Among 10 crystals of space group R3, I am looking for one with an elastic constant C44 of 35.4 GPa, within 3.0 GPa. I calculate the elastic constant C44 one candidate at a time with PET-OMat-S in UPET.

Before choosing, I collected the volume per atom of each candidate from earlier calculations, as shown in the following table.

| candidate | volume per atom (Å³) |
|---|---|
| VCr3Si4 | 12.40 |
| Os4Si3Ge | 14.11 |
| Ru4SiGe3 | 14.30 |
| Cr2AlGaO6 | 9.85 |
| TiAlBi2O6 | 12.16 |
| TiFe2RuO6 | 10.72 |
| Ru4SiPb3 | 18.07 |
| LaRuBi2O6 | 15.38 |
| Li2TaSbO6 | 10.74 |
| Ru4Ge3C | 13.79 |

To choose the next candidate, I relied on earlier results for crystals of space group R3: in these, a larger volume per atom mostly comes with a lower elastic constant C44.

The first candidate is VCr3Si4, with an elastic constant C44 of 103.5 GPa. Since the result is too high, I moved to Ru4SiPb3, whose volume per atom is larger at 18.07 Å³. The result is 20.1 GPa. The value is below the target. I therefore chose LaRuBi2O6, with its smaller volume per atom of 15.38 Å³, and got 27.5 GPa. Since the result is too low, I moved to Ru4SiGe3, whose volume per atom is smaller at 14.30 Å³. The result is 63.2 GPa. At this stage I have no further candidate to try. According to my results and the rule behind the search, the volume per atom of the wanted crystal should be between 14.30 Å³ and 15.38 Å³, and none of the untried crystals lies there. The closest I reached was 27.5 GPa, for LaRuBi2O6.